Finding the strain along the line at right angles to a shortest lattice vector under uniaxial stress at which GaS (single layer) reaches a target electron affinity

To locate the strain along the line at right angles to a shortest lattice vector under uniaxial stress at which GaS (single layer) attains an electron affinity of 3.8 eV within 0.1 eV, we performed PBE0@PBE calculations in GPAW at several settings. Before these calculations, the crystal structures had been relaxed with PBE. Within the present set of calculations, the setting can take only the values 0, +1.5, +3 and +6 %, and values in between are not accessible.

A first calculation at 0 % gives a value of 3.2 eV. With the first run placed at the outermost setting and its result below the target, every remaining candidate lies on one side. The next step is +1.5 %, and it gives 3.3 eV.

The last step went in the right direction but not far enough, so we continue further to +6 %, which gives 3.8 eV. With this value inside the tolerance, the search is complete after three runs.

The following table gives every run of the procedure in the sequence in which it was performed.

```json
[
  {"strain (%)": 0, "electron affinity (eV)": 3.2},
  {"strain (%)": 1.5, "electron affinity (eV)": 3.3},
  {"strain (%)": 6, "electron affinity (eV)": 3.8}
]
```